### Screening crystals of two elements for a given density

The aim is to find, among 13 crystals of two elements, one with a density of 4.368 g/cm³, within 0.600 g/cm³. Candidates are calculated one after the other with HISS in the unnamed code.

Candidates, with their mean atomic mass as already known:

| candidate | structure | mean atomic mass (u) |
|---|---|---|
| ZnS | P6_3mc | 48.72 |
| RuSi | Pnma | 64.58 |
| Au5Sn | R32 | 183.93 |
| Hf5Se4 | I4/m | 134.26 |
| TiS2 | rutile | 37.33 |
| GaP | rock salt | 50.35 |
| BiSb | R3m | 165.37 |
| Re3Si | Pm-3n | 146.68 |
| MoN | P6_3/mmc | 54.98 |
| MgO2 | Pa-3 | 18.77 |
| Pt2Rh | I4/mmm | 164.36 |
| ZnS | wurtzite | 48.72 |
| NbSi2 | Fddd | 49.69 |

The choice of the next candidate follows a trend from earlier results for crystals of two elements: where the mean atomic mass is higher, the density is mostly higher as well. The search starts with RuSi, which gives 8.214 g/cm³. The value is too high. The candidate TiS2 has a lower mean atomic mass, 37.33 u, and its result is 3.217 g/cm³. Below target, so the next candidate is NbSi2, with a higher mean atomic mass of 49.69 u. It gives 5.736 g/cm³. Since the value is above the target, the search moves to a lower mean atomic mass. ZnS (P6_3mc), at 48.72 u, yields 4.132 g/cm³. This matches 4.368 g/cm³ within the tolerance. The search ends here.